## Choice of share of In replaced by Ga for a target mean nearest-neighbour distance in InSb (zinc blende)

We look for the share of In replaced by Ga at which InSb (zinc blende) has a mean nearest-neighbour distance of 2.87 Å, within 0.01 Å. The runs use PBE in VASP 6.6.1. The calculations are restricted to the settings 0, 25, 50, 75 and 100 %.

The search begins at 25 %, where the value is 2.78 Å.

Too low. To find the direction, a second run follows at 50 %, with the result 2.75 Å.

The value moved away from the target. Turning to the other side, to 0 %, gives 2.87 Å.

The tolerance is met, so no further run is needed.